### Among crystals that contain tungsten, a crystal with the wanted minimum direct gap

We are looking among 13 crystals that contain tungsten for one with a minimum direct gap of 0.660 eV, to within 0.040 eV. Each candidate is calculated separately with LDA in GPAW. Before these calculations, all structures had been relaxed with rev-vdW-DF2. For every candidate we already know the mean atomic mass. It is listed below.

```
candidate          mean atomic mass (u)
WSe2 (P6_3/mmc)                   113.9
W2SeS3 (P3m1)                      90.5
NbReW2S8 (Pmm2)                    75.3
WMoTe2Se2 (P3m1)                  115.5
WMoTe2Se2 (Cm)                    115.5
W2Mo2Te5S3 (Pm)                   107.8
WS3 (P-42_1m)                      70.0
Cu2WSe2S2 (P2)                     76.1
WMo3Se8 (P-6m2)                    92.0
WMo2S6 (P3m1)                      63.1
WMoS4 (P-6m2)                      68.0
W3MoTe3Se5 (P3m1)                 118.8
CrWSe4 (P-6m2)                     92.0
```

For crystals that contain tungsten, earlier results show a minimum direct gap that is mostly smaller where the mean atomic mass is higher. We let this guide which candidate to try.

We start with WSe2, which gives 1.504 eV.

To bring the value down we choose a higher mean atomic mass: W3MoTe3Se5 has 118.8 u and gives 0.647 eV.

That is within the tolerance, so this is the crystal we were looking for.